This brief looks among 10 crystals that contain gallium for one with a formation energy of -1.053 eV/atom, with a tolerance of 0.060 eV/atom. Runs use PBEsol in VASP 6.6.1, one candidate at a time.

For guidance, here is the mean atomic mass of each candidate, known beforehand.

| candidate | mean atomic mass (u) |
|---|---|
| Ga2PbO4 (Cc) | 59 |
| Ga4SbAs2P (P1) | 73 |
| Y2GaRe4GeC2 (Amm2) | 109 |
| AlGa3In2As3P3 (Cm) | 65 |
| AlGa3TeSeS2 (P1) | 63 |
| YAlGaN3 (P3m1) | 38 |
| AlGa3InN5 (P2/m) | 42 |
| ScGaCu2O4 (P-31m) | 38 |
| GaIn3BiP3 (Pmm2) | 90 |
| GaInCdO4 (R3m) | 52 |

Among crystals that contain gallium, a higher mean atomic mass has mostly gone with a higher formation energy in earlier results. This guides which candidate I try next.

Starting with AlGa3In2As3P3, I obtain -0.303 eV/atom.

Above the target, so the next candidate should have a lower mean atomic mass. AlGa3InN5, at 42 u, gives -0.302 eV/atom.

AlGa3InN5 moved the result further from the target, so the mean atomic mass alone is not a reliable guide. With the result too high, YAlGaN3 follows, having a lower mean atomic mass of 38 u. It gives -1.036 eV/atom.

The result is close enough to -1.053 eV/atom. I take this crystal as the answer.